The search looks among 10 lead-doped crystals for one with a change in volume per atom of 4.475 %, within 0.200 %. Each candidate is calculated in turn with PBE in the unnamed plane-wave code. The table lists the candidates with their distance to the site's neighbours. The values come from earlier calculations.

| candidate | crystal structure | defect | mean distance to neighbours (Å) |
|---|---|---|---|
| Ba2NaCu2AgO4 | P-1 | Pb-doped, cell of 30 atoms | 2.37 |
| GeSn | wurtzite | Pb-doped, cell of 36 atoms | 2.76 |
| GaInN2 | R3m | Pb-doped, cell of 28 atoms | 2.30 |
| HfTi5N6 | C2/m | Pb-doped, cell of 36 atoms | 2.37 |
| InP | wurtzite | Pb-doped, cell of 36 atoms | 2.71 |
| HfTi4N5 | R-3m | Pb-doped, cell of 40 atoms | 2.40 |
| Sc6In2CN | Fm-3m | Pb-doped, cell of 40 atoms | 3.21 |
| LiAgO | P-42m | Pb-doped, cell of 24 atoms | 2.31 |
| Al3In2Sb5 | R3m | Pb-doped, cell of 30 atoms | 3.00 |
| TiNb3N4 | Imm2 | Pb-doped, cell of 32 atoms | 2.44 |

The search was guided by earlier results for lead-doped crystals. In these, the change in volume per atom is mostly smaller where the distance to the site's neighbours is larger.

The first candidate is Pb-doped Al3In2Sb5. Its change in volume per atom is 2.847 %.

The result is below the target. So the next candidate has a smaller distance to the site's neighbours: Pb-doped InP, at 2.71 Å. It gives 1.527 %.

Pb-doped InP does not follow the rule of thumb. Its result lies further from the target. Other factors besides the distance to the site's neighbours play a part. The search continues. Since the value falls short, we turn to Pb-doped LiAgO, with a smaller distance to the site's neighbours of 2.31 Å. The result is 4.342 %.

This crystal is the one sought. The search needed three runs in total.